We want to find which of 10 crystals that contain titanium has a band gap of 3.85 eV, within 0.10 eV. We calculate the band gap for one candidate at a time with evGW0@r2SCAN in VASP. The calculations use crystal structures that we relax beforehand with HSE06.

Before the search, we collect the known mean atomic mass of every candidate in a table.

```
candidate       structure  mean atomic mass (u)
BaTi2PbO6            Pmm2                 53.63
SrTiO3             I4/mcm                 36.70
Zr2HfTiS4O4            C2                 50.09
Ba2ZrTiO6          P4/mmm                 50.97
TiPtGe       half-Heusler                105.19
Ca2Ti2SO5            Fmm2                 28.79
TiSiO4             P6_3mc                 23.32
CaTiO3             I4/mcm                 27.19
Ti4Ni3PtGe4         P-43m                 71.10
Zr2TiGeO8            Cmm2                 35.91
```

Among crystals that contain titanium, a higher mean atomic mass mostly goes with a smaller band gap, according to earlier results. This guides which candidate I pick next.

We start with TiPtGe, whose band gap comes out at 1.46 eV. With the result below the target, we turn to a lower mean atomic mass. The candidate Ti4Ni3PtGe4 has a mean atomic mass of 71.10 u and gives 0.82 eV. With Ti4Ni3PtGe4, the result moves the wrong way, contrary to the rule of thumb. This shows that more than the mean atomic mass matters, so we keep searching. Because the result is too low, we move to a lower mean atomic mass and choose Zr2TiGeO8 (35.91 u). Its result is 4.26 eV. From a linear estimate based on the last two results, we expect the target near a mean atomic mass of 40.10 u. The nearest remaining candidate is SrTiO3, at 36.70 u, which yields 3.82 eV. The result falls within the tolerance, so this is the crystal the search is after.